## Target density for AlGa5N6 (P31m) and the biaxial strain in the (0001) plane that gets there

Aim: find the biaxial strain in the (0001) plane at which AlGa5N6 (P31m) has a density of 5.285 g/cm³, within 0.020 g/cm³. The runs use LDA in GPAW 26.7.0. The set-up allows 0, +1.5, +3 and +4.5 % only, so any answer has to come from one of these.

At 0 % the calculation returns 5.632 g/cm³.

Because stretching a crystal usually lowers its density, and the current value is too high, +1.5 % is the setting to try next. It gives 5.514 g/cm³.

On a straight line through the last two results, the target would lie at about +4.4 %. The nearest setting to hand is +4.5 %. It gives 5.298 g/cm³.

This meets the target of 5.285 g/cm³ to within the tolerance, and the search ends.